**Target longitudinal speed of sound: a search among crystals that contain oxygen**

The task is to find a crystal with a longitudinal speed of sound of 6.69 km/s, within 0.10 km/s, among 10 crystals that contain oxygen. Calculations run one by one with PBEsol in the unnamed code.

Candidates and their known mean atomic mass:

| candidate | structure | mean atomic mass (u) |
|---|---|---|
| MgZn4O5 | C2/m | 37 |
| TiVO4 | Pnc2 | 27 |
| Sr2SiGeO6 | Fm-3m | 37 |
| TaInO4 | P2/c | 60 |
| SnO2 | Pbcn | 50 |
| IrWO4 | I4_1md | 73 |
| TiO2 | Pbcn | 27 |
| CaCo2O6 | P-31m | 28 |
| MgZnIn4O8 | F-43m | 48 |
| Ge2N2O | Cmc2_1 | 38 |

The search relies on earlier results for crystals that contain oxygen. In these, the longitudinal speed of sound is mostly lower where the mean atomic mass is higher.

The search starts with TaInO4, which gives 5.78 km/s. Too low. So the next pick has a lower mean atomic mass. MgZnIn4O8, with 48 u, gives 5.97 km/s. That is too low. Next comes a crystal with a lower mean atomic mass: Ge2N2O, at 38 u. It gives 5.90 km/s. The result for Ge2N2O moved away from the target, against the rule of thumb. The mean atomic mass is not all that counts. The search goes on. Since the value is too low, we choose CaCo2O6, whose mean atomic mass is lower at 28 u. The result is 6.71 km/s. The target was 6.69 km/s. This crystal meets it. No further candidates are needed.